Calculations with MACE-MPA-0 in MACE 0.3.16 are used to find a suitable strain along [100] under uniaxial stress for FeNiBi2 (Cmmm). The target is a mean nearest-neighbour distance of 2.732 Å. The tolerance is 0.004 Å. Calculations are restricted to the settings -2.4, -1.2, 0, +1.2 and +2.4 %.

The first run is at -2.4 %. It gives 2.710 Å. The current value is too low. It is known that stretching a crystal usually moves its atoms apart. The search therefore moves to -1.2 %, which gives 2.732 Å. The target of 2.732 Å is reached within the tolerance. The search stops after two runs.